Which of 15 point defects in crystals that contain germanium has a substitution energy of 1.79 eV, within 0.30 eV? To find out, we calculate the substitution energy with PBEsol in VASP, one candidate at a time. The following table gives, for each candidate, the change in volume per atom found in earlier calculations.

| candidate | crystal structure | defect | change in volume (%) |
|---|---|---|---|
| SiGe3O8 | R-3 | Sb-doped, cell of 24 atoms | 5.42 |
| Ga4GeO8 | C2/m | Sn-doped, cell of 26 atoms | 5.29 |
| Ca3GeO | Pm-3m | P-doped, cell of 40 atoms | 5.41 |
| Hf2Ge | I4/mcm | Ti-doped, cell of 24 atoms | -0.86 |
| Si6Ge5Sn | P3m1 | P-doped, cell of 36 atoms | -0.18 |
| MgGa2GeN4 | Pmm2 | Bi-doped, +2% biaxial strain in the (001) plane, cell of 32 atoms | 2.84 |
| GeSn2Te2Se | P3m1 | As-doped, cell of 24 atoms | -2.38 |
| SiGeO4 | I4_1md | Ga-doped, cell of 36 atoms | 0.73 |
| CdGeO3 | R-3c | Ga-doped, cell of 40 atoms | 0.81 |
| Si3GeSnC3 | P3m1 | Ga-doped, cell of 32 atoms | -0.44 |
| Mg2SiGeN4 | P2_1 | Sb-doped, cell of 32 atoms | 4.26 |
| Ge3N4 | I-43d | O-doped, cell of 28 atoms | 1.78 |
| Ti3GeC2 | P6_3/mmc | As-doped, cell of 48 atoms | -0.10 |
| Si2GeN4 | Cc | Ga-doped, cell of 28 atoms | 0.75 |
| ZnGeP2 | I-42d | As-doped, cell of 32 atoms | 0.78 |

A useful guide here comes from earlier results for point defects in crystals that contain germanium. In these, a larger change in volume per atom is mostly found together with a higher substitution energy, and we chose candidates accordingly.

Our first choice is O-doped Ge3N4, with a calculated substitution energy of -0.49 eV. That lies below the target, so we move to Sn-doped Ga4GeO8, which has a larger change in volume per atom of 5.29 %. The calculation gives 2.07 eV. That matches the target of 1.79 eV, and so this crystal is the one sought. The search took two runs in total.